Using PBE in VASP, we calculate the mean nearest-neighbour distance of 17 crystals of three elements one at a time until one reaches 2.670 Å, within 0.060 Å.

The table below lists the mean atomic mass of each candidate, which is already known.

```
candidate,structure,mean atomic mass (u)
Tl3Br2Cl,P-6m2,135
ScAl5N6,R3,22
ZrSnH4,R-3m,36
TaNbP2,Pmm2,84
Mg3MnTe4,P-4m2,80
Co2NiSi3,P-3m1,43
AlNi6Cu,P4/mmm,55
CrWO4,Cmmm,50
Cu2P2O7,C2/m,27
AlNO4,P3_221,17
TaPO4,Cmcm,46
Pb4SeS3,C2/m,125
ZrAlCu2,Heusler,61
CdCuS2,P-4m2,60
Ga2Cd3Pt3,Pmm2,133
Zn3SeS2,Imm2,57
GdYAl4,F-43m,59
```

For crystals of three elements, earlier results indicate that the mean nearest-neighbour distance is mostly larger where the mean atomic mass is higher. This relation helps in choosing which candidate to try.

We begin with Zn3SeS2, for which the calculation gives 2.377 Å.

Being below the target, this result leads us to Mg3MnTe4, which has a higher mean atomic mass of 80 u. The calculation returns 2.782 Å.

As the value is too high, the next candidate should have a lower mean atomic mass. For ZrAlCu2, with 61 u, the calculation gives 2.707 Å.

The search thus ends with this crystal, which matches the target of 2.670 Å within the tolerance. In total it took three runs.